### Which of the crystals of space group Fmm2 that contain sulfur has the wanted mean nearest-neighbour distance

Which of 11 crystals of space group Fmm2 that contain sulfur has a mean nearest-neighbour distance of 2.5168 Å, within 0.0200 Å? We calculate the mean nearest-neighbour distance for one candidate at a time, using PBEsol in VASP 6.6.1. We already know the mean atomic mass for all candidates. The table shows these values.

| candidate | mean atomic mass (u) |
|---|---|
| Au2HgSnTe2S2 | 129.07 |
| MgCu2SiSe2S2 | 50.19 |
| CdAg2SnSe2S2 | 83.62 |
| Mg2Hg2Se3S | 89.85 |
| ZnCu2SnSe2S2 | 66.66 |
| FeCu2SnS4 | 53.74 |
| SnPb3TeSe2S | 132.24 |
| Ga4TeSeS2 | 68.70 |
| Rb2Pt3Se2S2 | 108.69 |
| Ga2Ag2SeS3 | 66.29 |
| Hg4TeSeS2 | 134.13 |

For crystals of space group Fmm2 that contain sulfur, earlier results show that the mean atomic mass and the mean nearest-neighbour distance mostly rise together. So a higher mean atomic mass points to a larger mean nearest-neighbour distance. I chose candidates with this in mind.

1. First we calculate Au2HgSnTe2S2. It gives 2.5502 Å.
2. This is too high. So we pick a crystal with a lower mean atomic mass: Rb2Pt3Se2S2, with 108.69 u. It gives 2.6410 Å.
3. Rb2Pt3Se2S2 did not behave as expected. Its result is further from the target. This shows that mean atomic mass is not the only factor. We keep searching. Since the result is too high, we look for a lower mean atomic mass. Mg2Hg2Se3S has 89.85 u. Its result is 2.5246 Å.

This is within the tolerance. So this crystal is the one, found after three runs.